Calculations with HSE06@PBE in GPAW are used to search 9 crystals that contain germanium for one with a minimum direct gap of 6.1 eV, within 0.2 eV. Only one candidate is calculated at a time. The geometries were taken from an earlier relaxation carried out with PBE. Values of mean atomic mass, already available for all candidates, are listed here.

<table>
<tr><th>candidate</th><th>structure</th><th>mean atomic mass (u)</th></tr>
<tr><td>RbNaGeAs2</td><td>Ima2</td><td>66</td></tr>
<tr><td>SiGePbN4</td><td>Pm</td><td>52</td></tr>
<tr><td>Sr6SiGeO2</td><td>Imm2</td><td>66</td></tr>
<tr><td>KNaGeF6</td><td>F-43m</td><td>28</td></tr>
<tr><td>Si5Ge2C</td><td>I-4</td><td>37</td></tr>
<tr><td>NaLiGe2</td><td>C2/c</td><td>44</td></tr>
<tr><td>Si2GeSnO8</td><td>Immm</td><td>31</td></tr>
<tr><td>Si5GeN8</td><td>Pm</td><td>23</td></tr>
<tr><td>Mg2SiGeO6</td><td>Cm</td><td>25</td></tr>
</table>

Among crystals that contain germanium, a higher mean atomic mass has mostly been found to go with a smaller minimum direct gap. The choice of candidates is guided accordingly. The first candidate is Sr6SiGeO2, and its minimum direct gap is found to be 0.7 eV. Since the result falls short of the target, the next candidate should have a lower mean atomic mass. KNaGeF6 is chosen (28 u), and 8.0 eV is obtained. From a linear estimate based on the last two results, the target should be met at a mean atomic mass near 38 u. The closest candidate left is Si5Ge2C, with 37 u, for which 0.8 eV is obtained. The linear estimate from the last two results is a mean atomic mass of about 30 u. Since Si2GeSnO8, at 31 u, is the closest candidate remaining, it is calculated next, giving 4.0 eV. On the basis of the results obtained and the rule used to guide the search, the required crystal is expected to have a mean atomic mass between 28 u and 31 u. None of the candidates not yet calculated falls within this interval. The closest value found is that of KNaGeF6, 8.0 eV, and the search is therefore ended after four runs.